Here is a search problem. For CdSe (zinc blende), at which share of Cd replaced by Zn does the maximum zone-centre vibration frequency come to 182 cm⁻¹ within 2 cm⁻¹? The runs use PET-OMAD-S in UPET 0.3.1. Keep in mind that results can be obtained for 0, 25, 50, 75 and 100 % only, so those are the settings we can check.

At 50 %, the first calculation gives 201 cm⁻¹. The value is above the target, but a single run does not show the direction. A second run at 0 % gives 182 cm⁻¹. The result falls within the tolerance, so the search is finished after two runs.